This section seeks the strain along [010] under uniaxial stress that brings the uniaxial stress of In7Au4Sb (Amm2) to −1.1 GPa within 0.1 GPa, using a series of PET-OMAD-S calculations in UPET. The set of settings at which calculations were possible is limited to -3, -1.5, +1.5 and +3 %.

The first calculation, at −1.5 %, gives −0.5 GPa.

The value obtained so far is too high. Since more stretching needs more tensile stress, the next run uses −3 %, which gives −1.1 GPa.

This value meets the target of −1.1 GPa within the tolerance, so no further runs are required.